**Finding the right biaxial strain in the (001) plane for a target mean nearest-neighbour distance of TiCoCu2 (P4mm)**

We want to find the biaxial strain in the (001) plane at which TiCoCu2 (P4mm) has a mean nearest-neighbour distance of 2.456 Å, to within 0.001 Å. The calculations use PBEsol in VASP. In this set of calculations, runs are possible at 0, +0.5, +1 and +1.5 % and nowhere in between.

A first run at 0 % comes out at 2.449 Å. So far the result is too low. We know that stretching a crystal usually moves its atoms apart. That points us to +0.5 %, and this run gives 2.456 Å. This lands close enough to 2.456 Å, and we stop.